Among 12 crystals of space group Imm2, we look for one with a volume per atom of 20.78 Å³, to within 0.80 Å³. Calculations use PBEsol in GPAW, one candidate per run.

The table below gives the known mean atomic mass of every candidate.

| candidate | mean atomic mass (u) |
|---|---|
| Zn2HgSeS2 | 79 |
| Zn2CdS3 | 57 |
| SrZrFe2O6 | 39 |
| BaCaSn2O6 | 51 |
| AlGa2Sb3 | 89 |
| SrCaCdPt2 | 126 |
| GaIn2BiSb2 | 125 |
| SnPb2SeS2 | 113 |
| Al2BAs3 | 48 |
| Ag2SnTe3 | 120 |
| SiSn | 73 |
| ZnCd2Te3 | 112 |

Earlier results for crystals of space group Imm2 point to a trend. A higher mean atomic mass mostly comes with a larger volume per atom, so we pick candidates accordingly. We start with Al2BAs3. Its volume per atom comes out as 19.56 Å³. The result is below the target, which points to a crystal with a higher mean atomic mass. For BaCaSn2O6, with a mean atomic mass of 51 u, the value obtained is 13.33 Å³. The rule of thumb fails for BaCaSn2O6, whose result moved away from the target. The mean atomic mass alone does not settle it, so we keep going. Because the result is too low, AlGa2Sb3 is calculated next. Its mean atomic mass of 89 u is higher, and it yields 28.74 Å³. Drawing a straight line through the two latest results gives a mean atomic mass of about 69 u. We take SiSn, at 73 u the closest of those left, and get 26.76 Å³. The value is above the target. A lower mean atomic mass is therefore sought, and Zn2CdS3 (57 u) is calculated next, giving 20.85 Å³. The result is close enough to 20.78 Å³, so we have found the crystal we were after.